Adjusting share of Sn replaced by Pb to reach a set mean nearest-neighbour distance for SiGeSn (Cm)

Question: at which share of Sn replaced by Pb does the mean nearest-neighbour distance of SiGeSn (Cm) reach 2.4937 Å, within 0.0010 Å? Answered by calculations with PBEsol in GPAW. Runs can be set up at 0, 25, 50, 75 and 100 %. Intermediate settings are not possible.

First run at 75 %: 2.4871 Å. The value is below the target, and the direction is not yet known. Second run at 50 % gives 2.4816 Å. Direction reversed: run at 100 %, giving 2.4934 Å. The target was 2.4937 Å, and this result is within tolerance. Done.